### Finding the biaxial strain in the (100) plane that gives Ga2InSb3 (I-4m2) a target volume per atom

We look for the biaxial strain in the (100) plane at which Ga2InSb3 (I-4m2) has a volume per atom of 30.30 Å³, within 0.07 Å³, and run PET-OMAD-S+D3(BJ) calculations in UPET to find it. Runs exist only at the following settings: -1.2, 0, +1.2 and +2.4 %.

A first run at 0 % returns 29.39 Å³. So far the result is too low. Because stretching a crystal usually gives it more volume, the next run uses +2.4 % and obtains 30.30 Å³. This lies within the tolerance, so the search stops.